To find the biaxial strain in the (001) plane for which the in-plane stress of Sc2FeBiO6 (Cm) is −0.83 GPa (within 0.20 GPa), I ran a series of PBEsol calculations in VASP. Only -2, -1, +1 and +2 % can be used as settings.

The first run, at +2 %, gives 1.61 GPa.

The value so far is too high. Since more stretching needs more tensile stress, I moved to +1 %, which gave 0.79 GPa.

A straight line through the last two runs reaches the target at about −1.0 %. The nearest available setting is −1 %, which gives −0.74 GPa.

The value is within the tolerance, so the search was complete after three runs.